Our task is to find the share of Cl replaced by F for which the shear modulus of KCl (rock salt) comes to 10.9 GPa, allowing a deviation of 0.4 GPa. The calculations are done with PET-OMAD-S in UPET 0.3.1. Only a fixed set of settings is available for the runs, namely 0, 25, 75 and 100 %.

The first run, at 0 %, gives 9.8 GPa. We started at the edge of the range of settings. That result was too low, which left only the settings on one side as candidates. Of these, 75 % came next, with a result of 14.2 GPa. From a linear estimate based on the last two runs, about 19 % should reach the target. The closest setting available is 25 %, giving 11.1 GPa. The value is within the tolerance, which completes the search after three runs.